Goal: a minimum direct gap of 4.028 eV, within 0.200 eV, among 16 crystals of three elements. The minimum direct gap comes from PBEsol0 calculations in VASP 6.6.1, one candidate at a time. Before these calculations, all structures were relaxed with PBEsol.

Each candidate's mean atomic mass is already available and appears in the table below.

```
candidate	structure	mean atomic mass (u)
Cd3Te2Se	Imm2	111.90
ScInSe3	P6_3/mmc	79.34
Rb2Pd3Se4	Fddd	89.56
TiSiC2	P3m1	24.99
ZnSiN2	R3m	30.37
Al2SbAs	P3m1	62.66
Ga4InAs5	I-4	76.83
GaInO3	R32	46.51
Li2CuCl3	P-3m1	30.63
Sc2GaN3	I4/mmm	33.61
SrTiO3	cubic perovskite	36.70
LiCoSe2	R-3m	55.95
MgTiO3	R-3	24.03
HgCdSe2	P-4m2	117.74
HfNiGe	half-Heusler	103.27
Y3ScO6	R3	40.77
```

The choice is guided by earlier results for crystals of three elements. In these, crystals with a higher mean atomic mass mostly have a smaller minimum direct gap. The calculation for Li2CuCl3, the first candidate, gives 5.180 eV. That is too high, so the next candidate should have a higher mean atomic mass: LiCoSe2, with 55.95 u. It gives 2.389 eV. A straight line through the last two results puts the target at a mean atomic mass of about 41.08 u. Of those left, Y3ScO6 comes nearest (40.77 u). It gives 6.930 eV. The last two results, on a straight line, call for a mean atomic mass near 50.47 u. GaInO3 comes closest with 46.51 u and gives 4.066 eV. With this, the crystal that meets the target of 4.028 eV is found, and the search ends.